Locating a crystal with a specified effective electron mass among crystals of space group Pmn2_1

This workflow searches 12 crystals of space group Pmn2_1 for an effective electron mass of 0.89 mₑ, accepting results within 0.03 mₑ. Each candidate is calculated in turn with PBEsol in VASP 6.6.1.

The candidates and their minimum direct gap, as found in earlier calculations, are as follows.

| candidate | minimum direct gap (eV) |
|---|---|
| Ba2CdHgTe4 | 0.89 |
| GaCd2AgS4 | 1.02 |
| AlGaSe3 | 0.54 |
| SrCaH4 | 3.53 |
| SnSiO4 | 1.98 |
| MgCd2S3 | 1.49 |
| InHO2 | 1.97 |
| KLaC2O6 | 3.93 |
| Mg2TeSe | 1.89 |
| Mg2GaAgS4 | 2.16 |
| OsSnSe | 0.87 |
| YTaO4 | 4.52 |

Among crystals of space group Pmn2_1, a larger minimum direct gap has mostly gone with a larger effective electron mass in earlier results. The search uses this to decide which candidate to try.

We begin with InHO2, which gives 0.23 mₑ.

As the value falls short of the target, a crystal with a larger minimum direct gap is chosen next. This is KLaC2O6, at 3.93 eV, and the result is 1.60 mₑ.

The result lies above the target. We therefore move to a smaller minimum direct gap and try SnSiO4 (1.98 eV), which gives 0.29 mₑ.

The result lies below the target. We therefore move to a larger minimum direct gap and try SrCaH4 (3.53 eV), which gives 0.88 mₑ.

The value is close enough to 0.89 mₑ, so this is the crystal required.